The question here is which of 15 crystals of space group C2/m has a density of 7.7 g/cm³, within 0.3 g/cm³. I calculated the density for one candidate at a time with PBE in VASP. The search draws on the known mean atomic mass of each candidate, given in this table.

\begin{tabular}{lr}
\hline
candidate & mean atomic mass (u) \\
\hline
TaCl3F & 61 \\
Ti36H & 47 \\
TmH & 85 \\
Ga & 70 \\
BeTeS4 & 44 \\
P3C & 26 \\
Ge3P4 & 49 \\
BeH2 & 4 \\
Ca & 40 \\
HgS2 & 88 \\
InAg2 & 110 \\
Ge4Bi2O & 103 \\
Mg3ZnS4 & 33 \\
Zr2B3 & 43 \\
Be2CdO3 & 30 \\
\hline
\end{tabular}

Among crystals of space group C2/m, a higher mean atomic mass has mostly gone with a higher density in earlier results. This guided the choice of candidates.

A first calculation for Ti36H gave 4.6 g/cm³. To bring the value up, I chose HgS2, whose mean atomic mass is higher at 88 u. Its result was 5.2 g/cm³. The value was too low. InAg2 has a higher mean atomic mass (110 u) and gave 9.1 g/cm³. From the last two results, a linear estimate pointed to a mean atomic mass of about 102 u. Among the remaining candidates, Ge4Bi2O was closest, with 103 u, and its result was 7.8 g/cm³. This crystal is the one that was sought, and the search ended after four runs.